Which of the crystals that contain selenium has the wanted minimum direct gap

Which of 17 crystals that contain selenium has a minimum direct gap of 2.25 eV, within 0.09 eV? The minimum direct gap is calculated with HSE06@PBE in GPAW, one candidate at a time. The crystal structures were relaxed beforehand with LDA, a different method from the one used for the values here.

The table below lists each candidate with its mean atomic mass, which is known in advance.

| candidate | structure | mean atomic mass (u) |
|---|---|---|
| Li2Bi2Se3S | Imm2 | 87.60 |
| ZnPb2SeS2 | Cm | 103.81 |
| ZnCd2Te2Se | Imm2 | 104.06 |
| SrAu2Se4 | I4_1/a | 113.92 |
| Rb5SeCl3 | P-62m | 68.07 |
| Cd6TeSe2S3 | Cm | 88.02 |
| Pb3TeSeS | P3m1 | 143.37 |
| MgZn3Cd2Se6 | P31m | 76.59 |
| Cd6Te3SeS2 | Cm | 100.03 |
| ZnSe | zinc blende | 72.18 |
| K2SeBr6 | Fm-3m | 70.73 |
| BaAu2Se4 | I4_1/a | 121.02 |
| CdPbSe2 | P3m1 | 119.39 |
| LiAlSe2 | R-3m | 47.97 |
| Sn4SeS7 | R3m | 64.85 |
| Mg3Cd4HgSe8 | Pm | 84.68 |
| PbSe | rock salt | 143.09 |

Within crystals that contain selenium, the minimum direct gap has mostly been smaller where the mean atomic mass is higher, according to earlier results. This rule, limited to crystals that contain selenium, steers the choice of candidates. The search starts with ZnSe, which gives 2.52 eV. Because this is too high, we try Mg3Cd4HgSe8, which has a higher mean atomic mass (84.68 u), and obtain 1.78 eV. A linear estimate through the last two results gives a mean atomic mass of about 76.74 u. Next is MgZn3Cd2Se6, with 76.59 u, the closest among the remaining candidates. The result is 2.18 eV. That is within the tolerance of the target, and this crystal is the one we wanted.